## The minimum direct gap of crystals that contain carbon and the search for a match

Which of 9 crystals that contain carbon comes to a minimum direct gap of 4.4 eV, within 0.1 eV, is found by calculating the candidates one after another with PBEsol in Quantum ESPRESSO 7.5. The table below gives the mean nearest-neighbour distance for each candidate, taken from earlier calculations.

```json
[
  {"candidate": "LaCO", "structure": "C2/m", "mean nearest-neighbour distance (Å)": 2.01},
  {"candidate": "KCSN", "structure": "Pbcm", "mean nearest-neighbour distance (Å)": 1.73},
  {"candidate": "Zr2CN4", "structure": "P-3m1", "mean nearest-neighbour distance (Å)": 1.72},
  {"candidate": "GeSiC2", "structure": "P3m1", "mean nearest-neighbour distance (Å)": 1.91},
  {"candidate": "SrCN2", "structure": "R-3m", "mean nearest-neighbour distance (Å)": 1.58},
  {"candidate": "GeC", "structure": "R-3m", "mean nearest-neighbour distance (Å)": 1.78},
  {"candidate": "TiHgCO", "structure": "P3m1", "mean nearest-neighbour distance (Å)": 1.94},
  {"candidate": "Al2CO", "structure": "P-4m2", "mean nearest-neighbour distance (Å)": 1.93},
  {"candidate": "KLaC2O6", "structure": "C2/m", "mean nearest-neighbour distance (Å)": 1.55}
]
```

Among crystals that contain carbon, a larger mean nearest-neighbour distance has mostly gone together with a smaller minimum direct gap in earlier results, and the search makes use of this.

The first candidate is GeSiC2, whose minimum direct gap comes out at 3.0 eV. Since the value falls short, the search moves to Zr2CN4, whose mean nearest-neighbour distance of 1.72 Å is smaller. It gives 2.2 eV. Against expectation, the result for Zr2CN4 is further from the target than before. The mean nearest-neighbour distance is only part of the story, and the search proceeds. To bring the value up toward the target, we take KLaC2O6, with a smaller mean nearest-neighbour distance of 1.55 Å. Its result is 4.4 eV. The target of 4.4 eV has now been reached closely enough, and this crystal ends the search after three runs.